**A search over crystals of three elements for a target band gap**

Take 13 crystals of three elements. We look for a band gap of 4.8 eV, with a tolerance of 0.1 eV. We calculate one crystal after another with PBEsol in PySCF.

We do know the mean atomic mass of every candidate. The table lists it:

```
candidate         structure  mean atomic mass (u)
NbCrGe                 P3m1                 72.51
ScTaO4                P-4m2                 48.32
B3AsP2                 Pmm2                 28.22
GeSnO4                 Cmmm                 42.56
HoNiSb         half-Heusler                115.13
Si2GeO6                  C2                 24.98
LiTaO3                  R3c                 47.18
Ga2BiAs                P3m1                105.84
Ga2PtRh              P4/mmm                109.36
EuAl2Si2              P-3m1                 52.42
BaZrO3     cubic perovskite                 55.31
MnHgTe2                  Cm                127.68
Si4Ge3Sn               P3m1                 56.12
```

Here is a rule of thumb for crystals of three elements. When the mean atomic mass is higher, the band gap is mostly smaller. Earlier results support this, and we use it to choose. Take Si4Ge3Sn first. It gives 0.0 eV. Below target. We go to Si2GeO6, with its lower mean atomic mass of 24.98 u, and get 4.8 eV. That result falls inside the tolerance. The search ends here with this crystal, after two runs.